## Finding the biaxial strain in the (001) plane that gives Ni2CuO4 (spinel) a chosen volume per atom

For Ni2CuO4 (spinel) I look for the biaxial strain in the (001) plane at which the volume per atom comes to 9.46 Å³, within 0.01 Å³, using PBEsol calculations in Quantum ESPRESSO. I can only run the calculation at -0.8, 0, +0.8 and +1.6 %, so I will restrict the search to these settings.

At 0 % I obtain 9.42 Å³. So far the result is too low, and I know that stretching a crystal usually gives it more volume. That points me to +1.6 %. It gives 9.49 Å³.

A linear estimate based on the last two runs points to about +0.91 %. At +0.8 %, the nearest available setting, the result is 9.46 Å³. This is close enough to the target of 9.46 Å³, and the search ends after three runs.